Which of 8 films with (11-20) faces has an electron affinity of 4.327 eV, to within 0.050 eV? To answer this, the electron affinity is calculated with PBE in VASP for one candidate at a time. Prior to these calculations, all structures were relaxed with PBEsol.

For each candidate, the band gap has been determined in earlier calculations. These values are collected below.

```
candidate           crystal structure                   film  band gap (eV)
Al3AsP2(11-20)                   P3m1                  7.8 Å           1.25
GaCuSeS(11-20)                   P3m1                  7.7 Å           0.73
Al3GaO6(11-20)                    R-3                  7.3 Å           3.06
Al5Ga3B2N10(11-20)                  –  8 Å, B at the surface           2.22
LiTaO3(11-20)                     R3c                  5.1 Å           3.95
HgSe(11-20)                  wurtzite                  8.7 Å           0.77
Zn2SeS(11-20)                     R3m                  7.8 Å           2.24
GeSnTeS(11-20)                    R3m                  6.2 Å           0.38
```

For films with (11-20) faces, earlier results suggest that a larger band gap usually accompanies a smaller electron affinity, and the candidates are chosen with this in mind.

The search begins with LiTaO3(11-20), whose electron affinity is calculated to be 2.361 eV. This result is too low, so a crystal with a smaller band gap is taken next: HgSe(11-20), with a band gap of 0.77 eV. It gives 4.638 eV. The last two results, joined by a straight line, point to a band gap of about 1.20 eV. This is best matched among the remaining candidates by Al3AsP2(11-20) (1.25 eV), for which the value is 4.348 eV. This crystal is therefore the one sought, and the search ends.